Our task is to find the shear strain between [001] and [100] that brings the mean nearest-neighbour distance of CoCu2 (I4/mmm) to 2.5131 Å, within 0.0020 Å. Each trial is a calculation with MEAM, run in LAMMPS. Only a fixed set of settings can be run: 0, +1.2, +2.4 and +3.6 %.

A first calculation at 0 % gives 2.5446 Å.
The first setting tried was the outermost one available. The value it produced was too high. Only one direction is left open. The next run uses +1.2 % and returns 2.5360 Å.
Following the straight line through the last two runs leads to about +4.4 %. So the next run is at +3.6 %, which yields 2.5120 Å.
The result lies within the tolerance, so no further runs are needed.